Which pressure gives Si2GeC2 (R3m) the right volume per atom

At which pressure does Si2GeC2 (R3m) reach a volume per atom of 11.96 Å³, within 0.01 Å³? We answer that by running LDA calculations in CP2K. Keep in mind that the choices are 0, 0.5, 1 and 1.5 GPa. We can't do a run at any other setting.

Starting at 0 GPa, we get 12.07 Å³. The value so far is too high, and we know that pressure lowers the volume per atom. That points us to 1 GPa, which gives 11.96 Å³. That lands inside the tolerance around the target of 11.96 Å³, so we stop.